Calculations at the MACE-MPA-0 level in MACE were used to locate the share of Sn replaced by Mg at which SnSe (rock salt) attains a maximum zone-centre vibration frequency of 206 cm⁻¹, to within 7 cm⁻¹. Runs can be carried out only at 0, 25, 50, 75 and 100 %, with no intermediate settings.

A first calculation at 25 % gives a value of 97 cm⁻¹. This falls below the target, so a second run at 0 % was needed to see which way to proceed, and it gives 71 cm⁻¹. The last step went in the wrong direction, so the next run was made on the other side, at 50 %, giving 129 cm⁻¹. The value approaches the target but does not yet reach it. Going further, to 100 %, gives 205 cm⁻¹. The result lies close enough to 206 cm⁻¹ to fall within the tolerance, and no further runs are needed.